**Matching a wanted Debye temperature within crystals of space group Pm-3m: a computational search**

Among 17 crystals of space group Pm-3m, we look for a Debye temperature of 530.67 K, allowing 20.00 K. Candidates are calculated one after another with SevenNet-0 in SevenNet 0.13.0. For each candidate, the volume per atom is already known from earlier calculations:

| candidate | volume per atom (Å³) |
|---|---|
| As | 20.32 |
| Al4AsP3 | 16.92 |
| Ca3SnS | 29.69 |
| Hf3VC4 | 11.78 |
| Ca3SnO | 22.71 |
| Ga3AlN4 | 9.39 |
| Sn4AsP3 | 22.38 |
| Ca3SnSe | 31.86 |
| Ca3ZnSe4 | 24.82 |
| Hf4C3N | 12.34 |
| Hf3AlC | 18.07 |
| Sn4As3P | 24.02 |
| Te | 32.74 |
| LaLu3S4 | 20.98 |
| Sn3PbS4 | 25.47 |
| Ti3VC4 | 9.89 |
| Ta3VC4 | 10.84 |

Since earlier results for crystals of space group Pm-3m mostly pair a larger volume per atom with a lower Debye temperature, we choose candidates accordingly.

The first candidate is Ca3SnS, with a Debye temperature of 289.65 K. The value is too low, and As, having a smaller volume per atom of 20.32 Å³, is therefore examined. It gives 339.21 K. The result is below the target. Next is Hf3VC4, with a smaller volume per atom of 11.78 Å³, giving 527.26 K. The target is met by Hf3VC4, with 527.26 K, after three runs.